Searching crystals that contain zirconium for a given elastic constant C11

We seek, among 9 crystals that contain zirconium, a crystal whose elastic constant C11 is 425.59 GPa, to within 7.00 GPa. Candidates are calculated one after another with PET-OMat-S in UPET. The formation energy of each candidate has been calculated before. The table that follows reports these results.

| candidate | structure | formation energy (eV/atom) |
|---|---|---|
| ZrHfC2 | P4/mmm | −0.9576 |
| ZrHf4Ta5Si6 | P3 | −0.6135 |
| Zr2WSi2 | P4/mbm | −0.7409 |
| Zr2Hf2VN5 | R-3m | −1.6480 |
| ZrMo2N3 | P6_322 | −0.7879 |
| Zr7HfN8 | I4/mmm | −1.8155 |
| Zr2CrCN2 | P-3m1 | −1.0512 |
| ZrTi5N6 | P-3m1 | −1.7607 |
| ZrMnInAu | P4mm | −0.2032 |

Among crystals that contain zirconium, a higher formation energy has in earlier results mostly gone together with a lower elastic constant C11. The search draws on this tendency.

We begin with ZrMo2N3, which gives 410.13 GPa. Since the value is too low, the next candidate should have a lower formation energy. For Zr2CrCN2 (−1.0512 eV/atom), the result is 461.39 GPa. The straight line through the previous two results points to a formation energy of about −0.8673 eV/atom. The nearest candidate left is ZrHfC2, whose formation energy is −0.9576 eV/atom. The result is 437.47 GPa. The search ends without a match. On the results so far and the rule that guided the search, the wanted crystal should have a formation energy between −0.9576 eV/atom and −0.7879 eV/atom. None of the untried candidates lies in that range. The closest result was that of ZrHfC2, at 437.47 GPa.